Runs with PBEsol in the unnamed plane-wave code were carried out on Zr4HfO10 (R-3m) to find the pressure that gives a change in volume per atom of -2.6 %, within 0.3 %. Runs are possible at 5, 10, 15 and 20 GPa and at no other settings.

A first run was made at 5 GPa, giving -1.9 %. The first run used an extreme setting and gave too high a value. The search can therefore proceed in one direction only, and 10 GPa is selected next. The result is -3.5 %. Neither 5 GPa nor 10 GPa gives a result within the tolerance, although the target of -2.6 % lies between their results and no setting exists between them. The setting 5 GPa comes closest, with -1.9 %. A linear estimate puts the target at about 7.2 GPa.